Question: which of these 15 tin-doped crystals reaches a gap between filled and empty levels of 2.111 eV, within 0.100 eV? We answer it with HSE06 in the unnamed plane-wave code, one candidate per run. Earlier calculations provide one more number per candidate, the distance to the site's neighbours. See the table.

```
candidate,crystal structure,defect,mean distance to neighbours (Å)
PbTiO3,P2_1/m,"Sn-doped, cell of 30 atoms",2.4192
CuPN2,I-42d,"Sn-doped, cell of 40 atoms",1.9927
SrCaSb,I4/mmm,"Sn-doped, cell of 30 atoms",3.3990
Na3InP2O8,C2/m,"Sn-doped, cell of 56 atoms",1.9267
LaVO4,P2_1/c,"Sn-doped, cell of 24 atoms",1.9717
BP,wurtzite,"Sn-doped, cell of 72 atoms",2.3313
Al2O3,Pbcn,"Sn-doped, cell of 40 atoms",2.1601
ZnO,wurtzite,"Sn-doped, cell of 36 atoms",2.1911
Sr2ZnSb2,Ibam,"Sn-doped, cell of 30 atoms",2.7125
Ga2TeSe2,I4_1md,"Sn-doped, cell of 40 atoms",2.7839
ZnSe,wurtzite,"Sn-doped, cell of 36 atoms",2.8326
LaTaO4,Cmc2_1,"Sn-doped, cell of 24 atoms",2.0452
SiB3,Imma,"Sn-doped, cell of 32 atoms",2.1701
SrAgBiSe3,P2_1/m,"Sn-doped, cell of 24 atoms",2.8931
CaV2O6,C2/m,"Sn-doped, cell of 27 atoms",1.9937
```

This rule holds for tin-doped crystals in earlier results: if the distance to the site's neighbours is larger, the gap between filled and empty levels is mostly smaller. It guides the search.

The search begins with Sn-doped Na3InP2O8, which gives 2.346 eV. Too high. We move to a larger distance to the site's neighbours and choose Sn-doped CaV2O6, whose distance to the site's neighbours is 1.9937 Å. The result is 2.704 eV. The rule of thumb fails for Sn-doped CaV2O6. Its result moved away from the target. So the distance to the site's neighbours alone does not decide it. We go on. Since the last result is too high, Sn-doped ZnO is chosen next for its larger distance to the site's neighbours of 2.1911 Å. The calculation gives 1.591 eV. We draw a straight line through the last two results. It points to a distance to the site's neighbours of about 2.0989 Å. The closest remaining crystal is Sn-doped LaTaO4 (2.0452 Å). Its result is 2.163 eV. This is the crystal we were looking for.